We look for the biaxial strain in the (0001) plane that gives MoN (P6_3/mmc) an in-plane stress of -16.15 GPa, to within 1.00 GPa. Each run is a PBE+rVV10L calculation in VASP. The choice of settings is fixed. Calculations can be done at -2, -1, +1 and +2 %, and at no other values.

The search begins at +1 %, with a result of 6.96 GPa.

We know that more stretching needs more tensile stress. The current value is too high. This points to -2 % as the next setting. The result is -15.82 GPa. The search ends at -2 %. Its value of -15.82 GPa lies within the tolerance. Total: two runs.